There are 11 films with (11-20) faces that contain arsenic to choose from. We want one whose ionisation energy is 5.429 eV, to within 0.020 eV. The ionisation energy is calculated for each candidate in turn, with CP2K 2026.2 at the LDA level. The geometries come from an earlier relaxation with PBEsol.

For each candidate, the band gap is known from earlier calculations. The table lists these values.

| candidate | crystal structure | film | band gap (eV) |
|---|---|---|---|
| Al3AsP2(11-20) | P3m1 | 9.8 Å | 0.84 |
| Ga2InSbAs2(11-20) | P3m1 | 6.3 Å | 0.16 |
| Al2Ga2InAs5(11-20) | R3m | 4.1 Å | 1.66 |
| AlGaAsN(11-20) | P3m1 | 5.3 Å | 0.79 |
| Ga2AsN(11-20) | R3m | 7.1 Å | 0.50 |
| Ga3AlAs4(11-20) | R3m | 4.0 Å | 1.60 |
| AlGa3As2P2(11-20) | R3m | 5.9 Å | 0.24 |
| AlGa2SbAs2(11-20) | P3m1 | 8.3 Å | 0.82 |
| GaIn2As3(11-20) | P3m1 | 8.4 Å | 0.91 |
| AlInSbAs(11-20) | P3m1 | 4.3 Å | 1.66 |
| AlIn2Sb2As(11-20) | P3m1 | 11.1 Å | 0.68 |

Among films with (11-20) faces that contain arsenic, a larger band gap mostly goes with a higher ionisation energy. This comes from earlier results. It helps us pick the next candidate. First up is Ga2AsN(11-20), with an ionisation energy of 5.014 eV. Since the value is too low, we look for a larger band gap. Ga3AlAs4(11-20) has 1.60 eV. It gives 5.374 eV. The value falls short. Al2Ga2InAs5(11-20) has a larger band gap, namely 1.66 eV. We calculate it and get 5.422 eV. Result: Al2Ga2InAs5(11-20) gives 5.422 eV, which meets the target.